Among 10 crystals of four elements, I looked for one with an effective electron mass of 0.20 mₑ to within 0.02 mₑ, running LAK in VASP on one candidate after the other. All geometries come from an earlier relaxation with PBEsol. The band gap of each candidate is already known from earlier calculations:

| candidate | structure | band gap (eV) |
|---|---|---|
| YAl2InN4 | R3m | 1.86 |
| CsRbSnF6 | P3m1 | 6.48 |
| La2ScAlO6 | P4/mmm | 3.53 |
| YSc2InN4 | I4/mmm | 1.21 |
| Mg4ZnCdO6 | Cm | 2.96 |
| CaPb3Se2S2 | P4/mmm | 0.82 |
| AlCuW2O8 | P2 | 0.86 |
| ScPb2BiO6 | P4/mmm | 0.56 |
| Cd5HgTeSe5 | P3m1 | 0.31 |
| In2Sb2Te3S3 | Cm | 0.84 |

The choice follows a trend seen in earlier results for crystals of four elements: those with a larger band gap mostly have a larger effective electron mass as well.

First up is CsRbSnF6. Its effective electron mass comes out at 0.61 mₑ.

That is too high, so the next pick has a smaller band gap: La2ScAlO6, with 3.53 eV. It gives 0.58 mₑ.

To bring the value down, the next candidate has a smaller band gap: YAl2InN4 (1.86 eV). The result is 0.55 mₑ.

The result is above the target, so I moved to a crystal with a smaller band gap, namely CaPb3Se2S2 at 0.82 eV. It gives 0.20 mₑ.

The value is acceptably close to 0.20 mₑ, which makes this crystal the answer.